Among 11 crystals of three elements, the aim is one with a minimum direct gap of 1.68 eV, give or take 0.08 eV. The minimum direct gap is calculated with r2SCAN in VASP for one candidate after another.

Previous calculations supply the formation energy for all of the candidates, collected here.

```
candidate                  formation energy (eV/atom)
Sc3GaN4 (R-3m)                                -1.6923
NaLaTe2 (R-3m)                                -1.6751
ZrSeO (half-Heusler)                          -1.7003
LiSbSe2 (R-3m)                                -0.7119
BaTiO3 (P3m1)                                 -2.8807
BaTiS3 (P3m1)                                 -1.5665
ZnCd3S4 (Cm)                                  -0.8311
Cs5Sr2Bi3 (I4/mmm)                            -0.7040
TlGeI3 (cubic perovskite)                     -0.5607
Ge3SnO8 (C2/m)                                -1.8408
ZrSiO4 (R-3m)                                 -2.6459
```

For crystals of three elements, earlier calculations suggest that the minimum direct gap is mostly smaller when the formation energy is higher. The choice of candidates follows that trend.

A calculation for TlGeI3 opens the search and yields 0.34 eV. To bring the value up, a crystal with a lower formation energy is chosen: Ge3SnO8, at -1.8408 eV/atom. It gives 2.04 eV. Joining the last two results with a straight line points to a formation energy of roughly -1.5697 eV/atom. That makes BaTiS3, with -1.5665 eV/atom, the next choice. It returns 1.05 eV. The last two points suggest, along a straight line, a formation energy near -1.7411 eV/atom. Among those left, ZrSeO is closest at -1.7003 eV/atom, and its result is 1.65 eV. This is the crystal the search was looking for, found after four runs.